### Finding the share of Pd replaced by Pt at which ScPdSb (half-Heusler) reaches a target density

Calculations with MACE-MPA-0 in MACE were used to determine the share of Pd replaced by Pt at which ScPdSb (half-Heusler) attains a density of 7.094 g/cm³, within 0.100 g/cm³. Only the settings 0, 25, 50, 75 and 100 % are accessible in the present set of runs.

We started at 75 %, which gives 8.708 g/cm³.

Being too high, the result alone does not indicate the way to go, so we tried 50 % next and obtained 8.148 g/cm³.

From a straight line through the two most recent points, the target lies at roughly 3 %. At 0 %, the closest setting available, we obtain 7.026 g/cm³.

Since this result is within the tolerance, no further runs were needed. In total, the search took three runs.